Among 10 crystals that contain nitrogen, one with a band gap of 1.864 eV within 0.100 eV is sought. Each candidate is calculated separately using r2SCAN in the unnamed plane-wave code. All structures used here had previously been relaxed with PBEsol.

Known values of mean atomic mass for each candidate are given in the table.

| candidate | mean atomic mass (u) |
|---|---|
| In4As2PN (R3m) | 81.8 |
| Ge2SiN4 (R3m) | 32.8 |
| Sc3In2N5 (C2/m) | 43.5 |
| Si3Ge3N8 (P-6) | 29.6 |
| HfTa2Nb2N5 (I4mm) | 79.6 |
| Nb5CN4 (I4/m) | 53.3 |
| WMo5N6 (C2/m) | 62.3 |
| Zr3Si3N8 (P-6) | 33.6 |
| ScB2N3 (P3m1) | 18.1 |
| SiGeSn4N8 (Pm) | 49.1 |

The choice was guided by earlier results for crystals that contain nitrogen, in which a higher mean atomic mass mostly comes with a smaller band gap. The first candidate is Si3Ge3N8, with a band gap of 3.737 eV. Because the result is too high, WMo5N6 is calculated next, as its mean atomic mass of 62.3 u is higher. It gives 0.000 eV. From the last two results, a linear estimate gives roughly 46.0 u for the mean atomic mass. The candidate left that comes nearest is Sc3In2N5 (43.5 u). It gives 1.828 eV. With this result the search is complete: this crystal is the one required.